One candidate at a time, the density of states near the Fermi level of 12 crystals that contain ruthenium is calculated with PBEsol+SOC in VASP 6.6.1 until one comes to 0.677 states/eV per atom, within 0.040 states/eV per atom. Structure relaxation was done separately, with r2SCAN, before these calculations.

The table below lists the mean atomic mass already known for each candidate.

```
candidate,mean atomic mass (u)
Ru2W (I4/mmm),129
NbAlRhRu (P4mm),81
Ru3Ge (P6_3/mmc),94
Pd3Ru (Cu3Au type),105
Ca2LiRuO6 (I4/m),28
Fe2RuSn (F-43m),83
Ni2Ru2SiGe (P4mm),70
Pt3Ru (Cu3Au type),172
Ru2SiGe3 (P3m1),75
BaRuO3 (cubic perovskite),57
Ru2Mo (I4/mmm),99
TaNbRu3W (P4mm),127
```

The choice follows a trend seen in earlier results for crystals that contain ruthenium: where the mean atomic mass is higher, the density of states near the Fermi level is mostly higher. Run 1 is Ru2SiGe3. Its density of states near the Fermi level is 0.488 states/eV per atom. To bring the value up, Ru3Ge is taken next, with a higher mean atomic mass of 94 u. It gives 1.505 states/eV per atom. Linear estimate: mean atomic mass about 79 u. Nearest remaining candidate: NbAlRhRu, at 81 u. Result: 0.643 states/eV per atom. This is the crystal that was looked for, after three runs.